The task is to find the thickness of a film with (11-20) faces that brings the mean nearest-neighbour distance of Ti2NCl (P-6m2) to 2.142 Å, within 0.002 Å. Each run uses PBE in GPAW. Runs are possible at 4.5, 6, 7.5 and 9 Å only.

Starting at 4.5 Å, the calculation gives 2.129 Å. The opening run takes the outermost setting and falls short of the target. No setting lies further out, so the next candidate is 6 Å. It gives 2.141 Å. This meets the target of 2.142 Å within the tolerance, so no further run follows.